The search is for a crystal among 11 crystals that contain aluminium whose Young's modulus is 157.6 GPa within 6.0 GPa. Calculations with PBEsol in the unnamed plane-wave code are done for one candidate at a time. For each candidate, volume per atom is already known from earlier calculations and is listed here:

```
candidate,volume per atom (Å³)
AlInO3 (R32),10.57
Al2SbP (R3m),24.54
AlInCu2SeS3 (P1),20.11
Al4RuOs (Pmc2_1),13.87
YAl3 (Cu3Au type),18.81
Al2RhOs (Heusler),13.25
ScAlN2 (P3m1),12.24
LiAl3Ag2Te6 (P31m),26.11
Al3Ga2InP6 (Pm),21.10
Ti2Al2Cu2PtRh (P-4m2),13.87
Al2InN3 (Cmc2_1),11.98
```

Since earlier results for crystals that contain aluminium show that a lower Young's modulus is mostly found together with a larger volume per atom, the candidates were chosen accordingly. Starting with Al2InN3, a value of 224.9 GPa is found. Too high a value is obtained, so the search moves to a larger volume per atom. Al4RuOs, at 13.87 Å³, gives 224.5 GPa. The value is too high. A candidate with a larger volume per atom, AlInCu2SeS3 at 20.11 Å³, was calculated next and yields 78.1 GPa. Too low a value is obtained, so the search moves to a smaller volume per atom. YAl3, at 18.81 Å³, gives 154.6 GPa. This crystal meets the tolerance and is the one that was looked for.